To find out which pressure brought the volume per atom of ZrHfO4 (P-4m2) to 11.011 Å³ (within 0.030 Å³), I did a series of calculations in VASP with PBE. Only the settings 0, 3, 6, 9 and 12 GPa were available for runs, so I could not check anything in between.

I started at 0 GPa, which gave 11.384 Å³. The result so far was too high, and pressure lowers the volume per atom. That pointed to 6 GPa as the next setting, which gave 11.017 Å³. With 11.017 Å³ at 6 GPa, the target of 11.011 Å³ was met, after two runs.